We determine the strain along [010] under uniaxial stress for which the volume per atom of HfTiMo2C4 (C2/m) comes to 10.60 Å³, within 0.01 Å³, by a sequence of calculations with r2SCAN in the unnamed plane-wave code. At settings other than -3, -2, -1 and 0 %, no runs could be done.

At 0 %, the first calculation yields 10.77 Å³. The current result is too high, and stretching a crystal usually gives it more volume. This fixes the side on which the next setting is chosen. At −2 % the calculation gives 10.66 Å³. A straight line fitted through the two latest points meets the target near −3.1 %. The closest setting available, −3 %, yields 10.60 Å³. With this value the tolerance is met, and the search is complete.